Finding the biaxial strain in the (0001) plane that gives AlGaSbAs (R3m) a desired strain normal to the plane

At which biaxial strain in the (0001) plane does the strain normal to the plane of AlGaSbAs (R3m) come to 0.54 %, within a tolerance of 0.09 %? To answer this, a series of PBE calculations was run in GPAW 26.7.0. Calculations are available only at -2, -1, +1 and +2 %, so the answer can be given only in terms of these settings.

The first run, at +1 %, gives −0.46 %. The present value is too low. Given that a crystal that is stretched in a plane usually gets thinner across it, the appropriate step is towards −2 %, and the run at that setting returned 0.97 %.

A linear estimate based on the last two runs puts the target near −1.1 %. Since the closest setting available is −1 %, the run is made there, with a result of 0.48 %. This lies within the tolerance of the target, and the search therefore ends here.